### Setting the volume per atom of Mo2TeSe3 (Imm2) by varying the biaxial strain in the (010) plane

Calculations with PET-MAD-S 1.6+D3(BJ) in UPET 0.3.1 are used to find the biaxial strain in the (010) plane at which the volume per atom of Mo2TeSe3 (Imm2) equals 21.6 Å³ within 0.1 Å³. The available settings are -0.75, 0, +0.75 and +1.5 %. No other setting can be run.

Starting at 0 %, the result is 21.9 Å³.

It is known that stretching a crystal usually gives it more volume. Because the current value is too high, the next run used -0.75 % and obtained 21.6 Å³. That result is within the tolerance, and the search stops after two runs.